Among 14 crystals that contain arsenic, we look for one with a density of 8.46 g/cm³, within 0.30 g/cm³. We calculate candidates one by one with PBEsol in GPAW 26.7.0. Below we list the mean atomic mass of the candidates, known beforehand.

| candidate | mean atomic mass (u) |
|---|---|
| TiAs (zinc blende) | 61 |
| La2AsN (Fd-3m) | 92 |
| ScTaSnAs (Pmmn) | 105 |
| Ga3Sb2As (P3m1) | 88 |
| Rb2KAsF6 (Fm-3m) | 40 |
| NaMnFeAs2 (Cmme) | 57 |
| TaAs (rock salt) | 128 |
| Al3Ga5As8 (Cm) | 64 |
| Rb2CuAsCl6 (P-3m1) | 52 |
| Zn2AsBr (P3m1) | 71 |
| AlGa3In2Sb3As3 (P1) | 88 |
| Al3InAs4 (I-42m) | 62 |
| PtAs2 (Pa-3) | 115 |
| Al5GaSb2As4 (P3m1) | 62 |

Earlier results on crystals that contain arsenic point to a trend: where the mean atomic mass is higher, the density is mostly higher. This trend guides the choice.

For PtAs2, our first candidate, the density is 10.68 g/cm³.

Too high. A lower mean atomic mass should help, so we try La2AsN (92 u) and get 6.68 g/cm³.

A linear estimate from the last two results points to a mean atomic mass of about 102 u. We take ScTaSnAs, at 105 u the closest remaining candidate, and obtain 8.55 g/cm³.

So this is the crystal we want. The search takes three runs in total.